The aim is to find which of 12 crystals of space group P4/mmm has a mean nearest-neighbour distance of 2.81 Å within 0.04 Å. Calculations with LDA in Quantum ESPRESSO 7.5 treat the candidates one after the other. The following table gives the known mean atomic mass of each candidate.

| candidate | mean atomic mass (u) |
|---|---|
| LaPbS2 | 102.56 |
| TiAlN2 | 25.72 |
| AlCu | 45.26 |
| La2PTe | 109.10 |
| Al3Cu2Pt | 67.19 |
| SrZrAl2O6 | 32.88 |
| AlAg | 67.43 |
| LaSn2Pb | 145.88 |
| LiGaO2 | 27.17 |
| Cs2YAgF6 | 57.66 |
| In2CuAgPt4 | 147.67 |
| FeNi | 57.27 |

Among crystals of space group P4/mmm, earlier results indicate that the mean atomic mass and the mean nearest-neighbour distance mostly rise together, with a higher mean atomic mass pointing to a larger mean nearest-neighbour distance. This guides the search.

We start with LiGaO2 and obtain a mean nearest-neighbour distance of 1.88 Å.

This is too low, so we turn to a crystal with a higher mean atomic mass: La2PTe, with a mean atomic mass of 109.10 u, gives 3.07 Å.

A linear estimate from the last two results places the target near a mean atomic mass of 91.20 u. The nearest remaining candidate, LaPbS2 with 102.56 u, yields 2.91 Å.

This is too high, so we turn to a crystal with a lower mean atomic mass: AlAg, with a mean atomic mass of 67.43 u, gives 2.79 Å.

This crystal fulfils the criterion, which concludes the search.